The aim is to find, among 11 crystals of space group C222, a crystal whose formation energy is −0.5860 eV/atom within 0.1000 eV/atom. Each candidate is calculated in turn with PBE in SIESTA 5.4.2.

The following values of mean nearest-neighbour distance for the candidates come from earlier calculations.

| candidate | mean nearest-neighbour distance (Å) |
|---|---|
| AlIn4BAs6 | 2.457 |
| ZrHf2O6 | 1.950 |
| ZrGe2O6 | 1.795 |
| TiAl8Ag3 | 2.742 |
| La3ScSi4Ge4 | 2.663 |
| WMo2Si6 | 2.576 |
| LaSc3Si4Ge4 | 2.582 |
| CuAuSn8 | 2.836 |
| TiNb2VO8 | 1.989 |
| Hf2TiWSi8 | 2.578 |
| ZnCdHg8S10 | 2.517 |

Earlier results for crystals of space group C222 show that those with a larger mean nearest-neighbour distance mostly have a higher formation energy, and this guides the choice. The search starts with TiAl8Ag3, which gives 0.0745 eV/atom. That is too high, so a crystal with a smaller mean nearest-neighbour distance comes next: ZnCdHg8S10, with 2.517 Å. It gives −0.5239 eV/atom. It is therefore the crystal that was sought, and no further candidates need checking.